One candidate at a time, the work function is calculated with r2SCAN in the unnamed code until one of 8 films that contain silver gives 4.34 eV within 0.06 eV.

Known mean nearest-neighbour distance per candidate, taken from previous calculations:

| candidate | crystal structure | film | mean nearest-neighbour distance (Å) |
|---|---|---|---|
| Cu2AgSn(001) | Cmcm | 4.4 Å | 2.6320 |
| AgPtBi2(10-10) | P-3m1 | 11.5 Å | 2.8012 |
| Ag2Mo9(111) | – | 10 Å, Ag at the surface | 2.6440 |
| SrZn2Ag(110) | P4/mmm | 4.9 Å | 2.8136 |
| YMgAg(10-10) | P-62m | 19.6 Å | 2.9134 |
| AlAgO2(10-10) | R-3m | 6.7 Å | 1.9001 |
| Ni3Ag2Sn2(010) | Cm | 10.0 Å | 2.5089 |
| Ca3Ag3SbAs2(10-10) | P-62m | 12.5 Å | 2.7942 |

Among films that contain silver, those with a larger mean nearest-neighbour distance have mostly had a smaller work function in earlier results. The choice follows this trend. Starting with YMgAg(10-10), the work function comes out as 3.21 eV. A smaller mean nearest-neighbour distance should raise the result. Candidate Cu2AgSn(001) (2.6320 Å) gives 4.44 eV. A linear estimate through the last two points gives a mean nearest-neighbour distance of about 2.6549 Å. Candidate Ag2Mo9(111) (2.6440 Å) is nearest and gives 4.01 eV. End of search, three runs in total. By the results and the rule used to choose candidates, the mean nearest-neighbour distance sought lies between 2.6320 Å and 2.6440 Å. No untried candidate has a mean nearest-neighbour distance in this window. Closest: Cu2AgSn(001), with 4.44 eV.